Goal: find a crystal among 13 films that contain phosphorus with an ionisation energy of 5.645 eV ± 0.030 eV. Each candidate gets its own PBEsol run in VASP 6.6.1. We already have the band gap for all candidates from earlier calculations:

| candidate | crystal structure | film | band gap (eV) |
|---|---|---|---|
| AlGaIn3P5(11-20) | R3m | 8.1 Å | 1.291 |
| Al5InP6(010) | Cm | 5.9 Å | 0.461 |
| Al6SbAs3P2(10-10) | P31m | 12.0 Å | 1.487 |
| Al2Ga3AsP4(010) | Cm | 3.9 Å | 1.843 |
| Al2InP3(100) | I-4m2 | 5.9 Å | 0.370 |
| AlGa3As3P(010) | Cm | 6.0 Å | 0.192 |
| Al2In2PN3(010) | Cm | 5.3 Å | 0.789 |
| AlGaPN(11-20) | R3m | 6.9 Å | 0.635 |
| AlIn3P4(11-20) | P3m1 | 8.1 Å | 1.736 |
| TaPO5(100) | P4/nmm | 6.5 Å | 2.918 |
| B10As2P3N5(11-20) | – | 7 Å, As at the surface | 0.205 |
| Al2PN(11-20) | P3m1 | 8.6 Å | 1.056 |
| Al2GaP2N(100) | Imm2 | 5.4 Å | 0.210 |

Guide for the choice: in earlier results for films that contain phosphorus, those with a larger band gap mostly also have a higher ionisation energy.

AlGaPN(11-20) goes first and comes out at 4.820 eV.

The result is below the target, so the next candidate should have a larger band gap. Al6SbAs3P2(10-10) has 1.487 eV and comes out at 5.401 eV.

A straight line through the last two results puts the target at a band gap of about 1.845 eV. Among the remaining candidates, Al2Ga3AsP4(010) comes nearest, at 1.843 eV. It gives 5.668 eV.

That matches the target of 5.645 eV, and the search is done after three runs.